So here's the problem: of 15 crystals that contain nitrogen, which one has a longitudinal speed of sound of 5.68 km/s, to within 0.20 km/s? We'll compute the longitudinal speed of sound one candidate at a time, with PET-OMAD-S in UPET. From earlier calculations, we already know the volume per atom of each candidate:

| candidate | structure | volume per atom (Å³) |
|---|---|---|
| InBAsN | R3m | 14.8 |
| ScAlInN3 | Cm | 13.2 |
| NbZn2BiN4 | Pm | 13.1 |
| Ti3CN2 | P-3m1 | 9.5 |
| ScIn2N3 | P-3m1 | 12.1 |
| ZrHf3N4 | Pm-3m | 11.5 |
| Sc3AlN4 | Imm2 | 12.3 |
| TiTaCN | P4/mmm | 10.2 |
| AlTlPN | Pmc2_1 | 18.0 |
| Ga4SbAs2N | Pmm2 | 20.5 |
| Ti2VCN2 | P-3m1 | 9.2 |
| TaN | NiAs type | 10.6 |
| Sc4AlN5 | Immm | 10.6 |
| TiAlN2 | I-42d | 11.2 |
| TaWN | P3m1 | 12.6 |

The choice is guided by earlier results for crystals that contain nitrogen, in which a larger volume per atom mostly came with a lower longitudinal speed of sound. First we calculate Sc4AlN5. The result is 9.87 km/s. Too high. We go to a larger volume per atom and take AlTlPN, whose volume per atom is 18.0 Å³. That gives 4.80 km/s. Too low. We go to a smaller volume per atom and take InBAsN, whose volume per atom is 14.8 Å³. That gives 5.73 km/s. That meets the target of 5.68 km/s within the tolerance, so this crystal is the answer. The search took three runs.